Among 11 crystals that contain sodium, one is sought whose effective electron mass equals 0.302 mₑ, to within 0.040 mₑ. Candidates are calculated one after another with PBEsol, using VASP.

The table below lists the minimum direct gap of every candidate, taken from earlier calculations.

```
candidate,structure,minimum direct gap (eV)
NaLaHfTiO6,F-43m,2.392
NaHfCuN2,P-4m2,0.872
KNaTaNbO6,Pmmm,1.855
Na2Be2SbAs,P-6m2,0.910
NaLaHf2O6,I-42m,4.068
NaSr2IO6,Fm-3m,2.615
Na4GeO4,P-1,2.969
Na4SrSe2I2,P4/mmm,2.081
Na4SnO3,Cc,1.991
Na2Cd3Te4,P-43m,0.902
NaScSe2O6,Pnma,3.858
```

In crystals that contain sodium, a larger minimum direct gap has usually been associated with a larger effective electron mass. This observation, limited to crystals that contain sodium, guides the order in which candidates are examined.

The first candidate is KNaTaNbO6, and its effective electron mass comes out at 0.389 mₑ. The value lies above the target. The next candidate is therefore Na2Be2SbAs, with a smaller minimum direct gap of 0.910 eV, and its calculation yields 0.454 mₑ. For Na2Be2SbAs, the result moved away from the target in spite of the rule of thumb. Evidently the minimum direct gap is not all that matters, and further candidates are considered. Since the value exceeds the target, the search turns to a crystal with a smaller minimum direct gap, namely NaHfCuN2 (0.872 eV). The result is 0.293 mₑ. The result matches the target of 0.302 mₑ, so this crystal is the one sought, found after three runs.